Finding a target effective electron mass among crystals that contain phosphorus

This entry follows a search among 16 crystals that contain phosphorus for an effective electron mass of 0.305 mₑ, to within 0.010 mₑ. Each candidate was calculated in turn with r2SCAN+rVV10 in VASP 6.6.1. Be aware that the structures were not relaxed with the same method. The relaxation was done earlier with PBE.

For reference, here is the band gap of every candidate, taken from previous calculations.

```
candidate      structure  band gap (eV)
Al6Sb3AsP2            Cm          0.759
AlGa3P4              R3m          1.762
Al5As3P2             R3m          1.688
Al6AsP5             P3m1          1.929
AlGa3InP5            R3m          1.496
Cd4P6ICl              C2          1.389
B2PN                P3m1          0.591
CdHgPCl             Pmm2          1.174
In8As3P5              Pm          0.475
AlGa2P2N            Imm2          0.673
Al12SbAsP10         Amm2          1.155
Ga8As3P5              Pm          1.265
Al3GaB2As4P2          Cm          0.536
Al6Sb3As2P            Cm          0.772
AlGa4P5              R3m          1.853
NaAgBi2P4Se12         P1          1.982
```

Earlier results for crystals that contain phosphorus show that those with a larger band gap mostly have a larger effective electron mass. This guides the choice of the next candidate.

The first candidate is AlGa2P2N, whose effective electron mass comes out at 0.140 mₑ. Since the value is too low, the next candidate should have a larger band gap. That is Al12SbAsP10, at 1.155 eV, and it yields 0.300 mₑ. So this is the crystal we were after, and no further candidates need checking.